This search finds the biaxial strain in the (001) plane that brings the band gap of Si3Ge3N8 (Pm) to 3.043 eV, with a tolerance of 0.020 eV. All runs were done with PBEsol in VASP. Only the settings -1.5, -0.75, 0, +0.75 and +1.5 % can be used here, so any value in between has to be judged from these runs.

We start at 0 %. This gives 3.293 eV. The value is above the target. With only one point we cannot tell the direction, so we try +0.75 %, which gives 3.179 eV. From a linear estimate through the last two points, the target should be reached at roughly +1.64 %. Running at the nearest setting, +1.5 %, gives 3.050 eV. This falls inside the tolerance, so no further runs are needed. In total the search took three runs.